## Lattice parameter a of CoNiTe2 (P-3m1) as a function of pressure

At which pressure does CoNiTe2 (P-3m1) reach a lattice parameter a of 3.909 Å, within 0.009 Å? This is determined by calculations with PBE in CP2K 2026.2. The data set contains runs at 0, 5, 10 and 20 GPa and at no other settings.

A first calculation at 0 GPa gives 4.013 Å. Value so far: too high. Physically, pressure usually shortens the lattice parameters. The search therefore moves to 5 GPa, with the result 3.958 Å. The last two runs, joined by a straight line, give an estimate of 9.5 GPa. At 10 GPa, the nearest setting available, the result is 3.914 Å. This is within the tolerance, and the search ends.